We look for the share of Ti replaced by Hf that brings the lattice parameter b of ZrTi3O8 (C222) to 10.300 Å, with a tolerance of 0.050 Å, using PBE calculations in VASP. The set of available settings is limited to 0, 33.3, 66.7 and 100 %.

Starting at 33.3 %, we obtain 10.206 Å. That value is too low, but a single run does not show in which direction to move. A second run at 100 % gives 10.626 Å. Since the target falls between the values obtained at 33.3 % and 100 %, we try 66.7 %, which lies between them, and obtain 10.439 Å. The target of 10.300 Å lies between the results for 33.3 % and 66.7 %, which are neighbouring settings, but neither result falls within the tolerance. The closer of the two is 33.3 %, with 10.206 Å. A straight line between the two results would reach the target at about 47 %.